### Finding the strain along [001] under uniaxial stress that gives Al3InP4 (P-43m) a chosen transverse strain

Here the transverse strain of Al3InP4 (P-43m) should come out at 0.15 %, within 0.03 %. The unknown is the strain along [001] under uniaxial stress. We search for it with PBEsol runs in VASP. Runs are only possible at -1, -0.5, +0.5 and +1 %.

We start at +0.5 %. The result is −0.17 %. The result so far is too low. Physics gives a guide here: a crystal that is stretched in one direction usually shrinks across it. Following it, we choose −1 % and obtain 0.35 %. Fit a straight line to the last two points. It meets the target at about −0.42 %. So the next run is at −0.5 %, the nearest setting, and gives 0.17 %. That lies within the tolerance. The search is complete after three runs.

The following table gathers the runs just described. The order is that in which they were made.

| strain (%) | transverse strain (%) |
|---|---|
| 0.5 | −0.17 |
| −1 | 0.35 |
| −0.5 | 0.17 |